# Choosing from crystals of space group Pmm2 that contain silicon on the basis of maximum zone-centre phonon frequency without LO shift

The 10 crystals of space group Pmm2 that contain silicon considered here are calculated one at a time with PET-OMat-S in UPET, until one gives a maximum zone-centre phonon frequency without LO shift of 358 cm⁻¹ within 3 cm⁻¹.

The following table gives, for each candidate, the mean nearest-neighbour distance as found in earlier calculations.

```
candidate	mean nearest-neighbour distance (Å)
SiSnPbC	2.2107
Zr5Ta3Si8	2.6519
ZrTi3Si2Ge2	2.6493
ZrTa3Si4	2.6696
Ti2NbVSi4	2.5625
TiTaMo2Si4	2.5656
Hf5Ta3Si8	2.6591
Ti5Ta3Si8	2.5967
TiNbSi2	2.6082
ZrTiSiGe	2.6531
```

In earlier results for crystals of space group Pmm2 that contain silicon, those with a larger mean nearest-neighbour distance have mostly shown a lower maximum zone-centre phonon frequency without LO shift. The search makes use of this. The first calculation, for Zr5Ta3Si8, yields 366 cm⁻¹. The value lies above the target, so Hf5Ta3Si8, whose mean nearest-neighbour distance of 2.6591 Å is larger, is calculated next, giving 358 cm⁻¹. As the value meets the target of 358 cm⁻¹ within the tolerance, the search ends with this crystal.